The lattice parameter c of TiSiO4 (R-3m) as a function of pressure, and where it hits the target

This search concerns TiSiO4 (R-3m): which pressure gives a lattice parameter c of 27.1112 Å, within 0.0200 Å? Each run is a rigid-ion Morse calculation in LAMMPS 22 Jul 2025. Only the settings 0, 2, 4 and 8 GPa are available, so the search is limited to these values.

The first run, at 4 GPa, gives 27.3159 Å. Because pressure usually shortens the lattice parameters and the current value is too high, the next setting to try is 8 GPa. This yields 27.1148 Å. That is within the tolerance, and the search ends after two runs.